## Adjusting biaxial strain in the (001) plane to reach a target density in KLaTi2O6 (I-42m)

This search looks for the biaxial strain in the (001) plane that brings the density of KLaTi2O6 (I-42m) to 5.004 g/cm³ within 0.008 g/cm³. All runs use PBE in VASP. We can run the calculations at -0.8, 0, +0.8 and +1.6 %, and at no other settings.

The search begins at -0.8 %, which gives 5.104 g/cm³. The value so far is too high. Because stretching a crystal usually lowers its density, the next run uses 0 %, which gives 5.055 g/cm³. Following a linear estimate from the last two results, the target lies near +0.83 %, so the next run is at +0.8 %. It gives 5.005 g/cm³. That is close enough to 5.004 g/cm³, and the search stops after three runs.